The goal: among 12 films that contain magnesium, find a surface energy of 1.11 J/m². Within 0.03 J/m² is fine. The surface energy comes from PBE, run in VASP 6.6.1, candidate by candidate. First, the mean nearest-neighbour distance of each candidate. These come from earlier calculations.

```json
[
  {"candidate": "MgAgSb(100)", "crystal structure": "P4/nmm", "film": "4.5 Å", "mean nearest-neighbour distance (Å)": 2.853},
  {"candidate": "Mg4TeSe3(11-20)", "crystal structure": "R3m", "film": "10.8 Å", "mean nearest-neighbour distance (Å)": 2.577},
  {"candidate": "MgIn3(111)", "crystal structure": "Cu3Au type", "film": "10.7 Å", "mean nearest-neighbour distance (Å)": 3.213},
  {"candidate": "Mg4CdSe5(11-20)", "crystal structure": "R3m", "film": "8.5 Å", "mean nearest-neighbour distance (Å)": 2.548},
  {"candidate": "Mg3CdO4(010)", "crystal structure": "C2/m", "film": "7.7 Å", "mean nearest-neighbour distance (Å)": 2.076},
  {"candidate": "MgNiBi(110)", "crystal structure": "half-Heusler", "film": "8.9 Å", "mean nearest-neighbour distance (Å)": 2.625},
  {"candidate": "MgAl(11-20)", "crystal structure": "R-3m", "film": "9.1 Å", "mean nearest-neighbour distance (Å)": 2.887},
  {"candidate": "MgZnO2(100)", "crystal structure": "Pmn2_1", "film": "8.3 Å", "mean nearest-neighbour distance (Å)": 1.943},
  {"candidate": "Mg2Sn(111)", "crystal structure": "antifluorite", "film": "15.7 Å", "mean nearest-neighbour distance (Å)": 2.904},
  {"candidate": "MgZn2O3(010)", "crystal structure": "Imm2", "film": "19.6 Å", "mean nearest-neighbour distance (Å)": 1.969},
  {"candidate": "Mg2ZnHgTe4(11-20)", "crystal structure": "R3m", "film": "9.1 Å", "mean nearest-neighbour distance (Å)": 2.730},
  {"candidate": "MgTe(11-20)", "crystal structure": "wurtzite", "film": "11.5 Å", "mean nearest-neighbour distance (Å)": 2.771}
]
```

Earlier results for films that contain magnesium show a pattern. Those with a larger mean nearest-neighbour distance mostly have a lower surface energy. We use that to pick the next candidate.

For MgAl(11-20), the surface energy is 0.73 J/m². That's our starting point.

Too low. So next we want a smaller mean nearest-neighbour distance. That's Mg4CdSe5(11-20), at 2.548 Å. It gives 0.40 J/m².

The rule of thumb didn't hold for Mg4CdSe5(11-20). Its result is further from the target. The mean nearest-neighbour distance alone doesn't decide it. We carry on. To bring the value up, the next candidate needs a smaller mean nearest-neighbour distance. That is MgZnO2(100), with 1.943 Å, which gives 1.11 J/m².

That is within the tolerance of the target. So we have found it, after three runs.